Which of 11 films with (100) faces has an ionisation energy of 9.1 eV, within 0.1 eV? This is found by calculations with LDA in GPAW, one candidate at a time. Before these calculations, the structures had been relaxed with PBE.

Values of band gap from earlier calculations are available for all candidates. They are shown here.

| candidate | crystal structure | film | band gap (eV) |
|---|---|---|---|
| Cd3Te2S(100) | I-4m2 | 9.1 Å | 1.06 |
| InAuAsCl(100) | Pmn2_1 | 8.1 Å | 0.54 |
| Ga3BiAs2(100) | I-4m2 | 4.2 Å | 0.51 |
| Al3Ga2As5(100) | Imm2 | 6.1 Å | 0.32 |
| Al2O3(100) | C2/m | 11.6 Å | 4.27 |
| KAlF4(100) | I-4m2 | 18.3 Å | 5.79 |
| GaInP2(100) | Pmn2_1 | 6.1 Å | 1.12 |
| Ga2O3(100) | C2/m | 18.2 Å | 1.88 |
| AlGaWO6(100) | P-42_1m | 9.2 Å | 1.30 |
| BaClF(100) | P4/nmm | 11.1 Å | 4.91 |
| SiO2(100) | P4_12_12 | 10.2 Å | 2.22 |

Among films with (100) faces, a larger band gap has mostly been found together with a higher ionisation energy. The choice of candidates is guided by this.

First, Al2O3(100) is calculated. The result is 7.3 eV. The value is too low. The next candidate, KAlF4(100), has a larger band gap (5.79 eV). For it, 9.2 eV is obtained. With this crystal, the search is complete after two runs.